### Finding the thickness of a hydrogen-capped film with (001) faces for a target band gap in Si (diamond)

We look for the thickness of a hydrogen-capped film with (001) faces at which Si (diamond) has a band gap of 1.509 eV. A deviation of up to 0.040 eV is accepted. The calculations use PBE in VASP. The structures used here were not relaxed with the same method. Their relaxation had been done with r2SCAN. The available settings are limited to 4.1, 5.4, 6.8 and 8.2 Å.

We begin with a run at 4.1 Å. This gives 2.286 eV. With the starting setting at the edge of what is available and its result above the target, the search can only proceed in one direction. It moves to 5.4 Å, where the calculation returns 2.008 eV. The direction was right, but the step was too short. We go further, to 8.2 Å. This gives 1.486 eV. That meets the target of 1.509 eV. No further runs are needed.